Setting the biaxial strain in the (001) plane to obtain a given density for SiO2 (I-42d)

For SiO2 (I-42d), we search for the biaxial strain in the (001) plane that gives a density of 2.16 g/cm³, within 0.01 g/cm³, using r2SCAN as implemented in VASP 6.6.1. We compute this quantity only at 0, +0.75, +1.5 and +2.25 %.

The search begins at +0.75 %, which yields 2.18 g/cm³.

The value so far is too high. Since stretching a crystal usually lowers its density, the next run uses +1.5 %, which gives 2.16 g/cm³.

With this value inside the tolerance around the target of 2.16 g/cm³, the search concludes.